## Determination of the pressure that yields a prescribed band gap in PbTiO3 (P4mm)

A sequence of runs with HSE06 in VASP is carried out to identify the pressure at which the band gap of PbTiO3 (P4mm) equals 2.74 eV within 0.02 eV. The geometries used here had been obtained beforehand by relaxation with PBEsol. The settings considered here are restricted to 0, 5, 10 and 15 GPa.

An initial run is made at 10 GPa and results in 2.67 eV. The result falls short of the target. A second run, at 0 GPa, is needed to establish the direction, and it gives 2.93 eV. From a straight line through the two most recent results, the target is expected at about 7.3 GPa. The run is made at 5 GPa, the nearest available setting, and gives 2.75 eV. The target is thus reached within the tolerance, and the search was completed after three runs.